Search over biaxial strain in the (0001) plane for a prescribed minimum direct gap of Sc3GaO6 (R3)

We sought the biaxial strain in the (0001) plane at which the minimum direct gap of Sc3GaO6 (R3) reaches 4.36 eV, within 0.02 eV, using PBEsol calculations in SIESTA 5.4.2. Prior to these calculations, the geometries were optimised with r2SCAN. Runs are available at -2, -1, 0, +1 and +2 % and at no other settings.

At 0 %, the calculated value is 4.31 eV. Since the first value is below the target and its dependence on the setting is not yet known, a second run at +2 % was made. The result is 4.08 eV. This moves away from the target. Going in the opposite direction to -2 % yields 4.40 eV. The results at -2 % and 0 % enclose the target. A run at the intermediate setting -1 % gives 4.36 eV. As this falls within the tolerance, the search stops, having taken four runs in total.

The following table gives every run mentioned above, in the sequence in which the runs were carried out.

```
strain (%)  minimum direct gap (eV)
0                              4.31
2                              4.08
-2                             4.40
-1                             4.36
```